Choosing the thickness of a film with (10-10) faces that gives InP (wurtzite) a target ionisation energy

In this exercise we ask at which thickness of a film with (10-10) faces the ionisation energy of InP (wurtzite) reaches 5.671 eV, within 0.009 eV. We answer it with HSE06@PBE calculations in GPAW 26.7.0. Before these calculations, the crystal structures had been relaxed with LDA. Only the settings 3.6, 7.1, 10.7 and 14.2 Å are open to us, so we work with these.

Our first try is at 14.2 Å, and it comes out at 5.489 eV.

We began at one end of the range and got a value below the target. The search can only continue in one direction now. Trying 7.1 Å gives 5.524 eV.

Still short of the target after a step in the right direction. We try 3.6 Å, further on, and get 5.665 eV.

This meets the target of 5.671 eV within the tolerance, which took three runs in all.

All of the runs so far are collected in the following table, listed in the order they were made.

| thickness (Å) | ionisation energy (eV) |
|---|---|
| 14.2 | 5.489 |
| 7.1 | 5.524 |
| 3.6 | 5.665 |